Target: a surface energy of 1.297 J/m² for YRh (CsCl type), tolerance 0.005 J/m². Variable: thickness of a film with (110) faces. Calculations: PET-MAD-S 1.6 in UPET 0.3.1. Calculations can be carried out for 4.8, 9.6, 14.4 and 19.1 Å only, and at no other setting.

Run 1 at 9.6 Å: 1.394 J/m².

Since the result exceeds the target and a single point gives no direction, a probe at 4.8 Å follows. It returns 1.300 J/m².

This is within tolerance of the target, and the search ends.